Out of 12 films that contain sodium, which one comes to an ionisation energy of 5.71 eV, within 0.09 eV? We check the candidates one after another with LDA in SIESTA. The structures themselves were not relaxed in these calculations. That step had been done earlier with PBEsol.

The table below collects the band gap of each candidate, taken from earlier calculations.

```
candidate	crystal structure	film	band gap (eV)
K3Na2Cl5(100)	Immm	8.3 Å	4.3
NaSi2N3(110)	Cmc2_1	4.8 Å	3.0
NaAgBrCl(11-20)	R3m	6.1 Å	2.6
Na2CdSnTe4(100)	I-42m	4.1 Å	1.2
NaBH4(001)	P4_2/nmc	5.8 Å	6.1
CsNa3O2(100)	C2/m	20.1 Å	1.3
Na2SO4(010)	Fddd	7.3 Å	4.2
NaNbO3(11-20)	R3c	5.5 Å	3.2
NaLiS2(010)	C2/m	4.6 Å	1.8
NaPN2(110)	I-42d	7.0 Å	2.8
NaLiSb2Se4(010)	Cm	5.7 Å	0.5
Na3LiS4(11-20)	P-6m2	10.8 Å	1.0
```

The choice is guided by a pattern seen earlier in films that contain sodium. Those whose band gap is larger mostly have a higher ionisation energy. NaSi2N3(110) goes first, and its ionisation energy comes out at 4.33 eV. Since the value falls short, we look for a larger band gap and choose K3Na2Cl5(100), with 4.3 eV. Its result is 5.72 eV. So this is the crystal we set out to find, and it took two runs to get there.